# Finding the thickness of a film with (110) faces at which MgZrInRu (P4mm) reaches the wanted surface energy

Using PBEsol in Quantum ESPRESSO, we search for the thickness of a film with (110) faces at which the surface energy of MgZrInRu (P4mm) equals 1.373 J/m² within 0.007 J/m². Calculations can be run at 4.6, 6.9, 9.3 and 11.6 Å and at no other settings.

We start at 9.3 Å and obtain 1.499 J/m². This is too high, and one run does not show which way to go, so a second run follows at 6.9 Å. It gives 1.496 J/m². The step helped but fell short, so we go further, to 4.6 Å, which gives 1.373 J/m². That lies within tolerance of the target of 1.373 J/m². The search ends after three runs.